The task is to find the biaxial strain in the (001) plane at which SrCaRu2O6 (I-42m) has a density of 6.311 g/cm³. A deviation of 0.009 g/cm³ is allowed. Each run uses PBEsol in Quantum ESPRESSO 7.5. The runs are limited to -2.4, -1.6, -0.8 and 0 %.

A first run at 0 % gives 6.130 g/cm³. So far the result is too low. Since stretching a crystal usually lowers its density, we move to -0.8 %. The result is 6.189 g/cm³. Draw a straight line through the last two results. It meets the target near -2.45 %. The closest setting we can use is -2.4 %, which gives 6.310 g/cm³. The value lies within the tolerance. We stop after three runs.

Every run from this section appears in the following table. The rows follow the order of the runs.

```
strain (%),density (g/cm³)
0,6.130
-0.8,6.189
-2.4,6.310
```